Among 11 crystals that contain indium, we searched for one with an effective hole mass of 0.087 mₑ, within 0.006 mₑ, calculating the effective hole mass with PBEsol+D3 in GPAW for one candidate at a time. The minimum direct gap of each candidate, known from earlier calculations, is listed below.

```
candidate,minimum direct gap (eV)
In4Se3S (P3m1),0.467
AlInAs2 (P-4m2),0.765
GaInS2 (P-3m1),1.000
GaIn2P3 (Imm2),0.902
InSe (C2/m),0.951
AlIn2Sb2P (I-4m2),0.329
In2SeS (R3m),0.496
GaInSe2 (P-3m1),0.417
Ga3InSe4 (P3m1),0.516
GaInS2 (R3m),0.915
GaIn3H12 (R-3m),1.828
```

Previous results on crystals that contain indium showed the minimum direct gap and the effective hole mass mostly rising together, those with a larger minimum direct gap having a larger effective hole mass. This guided the search.

The calculation for In2SeS, the first candidate, yielded 0.214 mₑ. To lower the result, we selected AlIn2Sb2P, whose minimum direct gap of 0.329 eV was smaller, and obtained 0.083 mₑ. The search among crystals ended here, as this candidate matched the target within the tolerance.